The share of N replaced by O at which AlB2PN2 (Cm) reaches a given lattice parameter a

Search for the share of N replaced by O that brings the lattice parameter a of AlB2PN2 (Cm) to 10.841 Å, within 0.005 Å. The values are calculated with r2SCAN+D3(BJ) in the unnamed code. The calculations can be done at 0, 5, 8.33 and 12.5 % and at no other setting.

First run: 12.5 %, giving 10.786 Å.
A value that is too low at an end setting leaves one direction open. The search takes that direction. 5 % gives 10.841 Å.
The tolerance is met. The search stops here.